Searching among crystals of space group I-43d for a given volume per atom

Our goal is a crystal with a volume per atom of 42.852 Å³, within 1.000 Å³, among 10 crystals of space group I-43d. With MACE-MPA-0 in MACE 0.3.16, we calculate one candidate at a time until we find one.

To guide the choice, the table below lists the mean atomic mass of each candidate, which is already known.

```
candidate,mean atomic mass (u)
Si3N4,20.0
Sn3N4,58.9
Ba4Sb3,130.7
La3Pd3As4,103.6
La3Au3As4,130.7
La4Rh3,123.5
La4Sn3,130.3
La3Pt3As4,130.2
Ba4Bi3,168.0
Ge3N4,39.1
```

For crystals of space group I-43d, earlier results suggest that a higher mean atomic mass mostly goes with a larger volume per atom. This trend helps us decide which candidate to try next.

Our first choice is Ge3N4. Its volume per atom is 11.783 Å³. Because the value is below the target, we look for a higher mean atomic mass and take Ba4Bi3 (168.0 u). Its result is 45.971 Å³. Because the value is above the target, we look for a lower mean atomic mass and take Ba4Sb3 (130.7 u). Its result is 43.483 Å³. With this result the search is over, because this crystal is the one being sought.